## Screening crystals of three elements for a chosen bulk modulus

Which of 9 crystals of three elements has a bulk modulus of 78.1 GPa, within 7.0 GPa? We calculate the bulk modulus one candidate at a time with r2SCAN+rVV10 in the unnamed plane-wave code.

For each candidate, the mean nearest-neighbour distance is known from earlier calculations:

| candidate | structure | mean nearest-neighbour distance (Å) |
|---|---|---|
| BaTiO3 | cubic perovskite | 2.1562 |
| Pb3I5Br | P3m1 | 3.1933 |
| MgH2O2 | P-3m1 | 1.1860 |
| Ge2SeS | Pmc2_1 | 2.4551 |
| SnPb3Te4 | Pm-3m | 3.2271 |
| BaSnO2 | P4mm | 2.3128 |
| ZrSi3O8 | Cmmm | 1.8077 |
| Hf2SeS3 | P3m1 | 2.5631 |
| CaTiO3 | cubic perovskite | 2.0810 |

Earlier results show a trend for crystals of three elements. A larger mean nearest-neighbour distance usually comes with a lower bulk modulus. We choose candidates with this in mind. We start with Ge2SeS, which gives 29.8 GPa. That falls short. A smaller mean nearest-neighbour distance should help, so we take BaTiO3 with 2.1562 Å. It yields 186.1 GPa. The linear estimate is a mean nearest-neighbour distance of about 2.3627 Å. The closest remaining candidate is BaSnO2, at 2.3128 Å, which gives 61.9 GPa. The search ends without a match. The results so far and the search rule point to a mean nearest-neighbour distance between 2.1562 Å and 2.3128 Å. No untried candidate lies in that range. The closest result was for BaSnO2, at 61.9 GPa.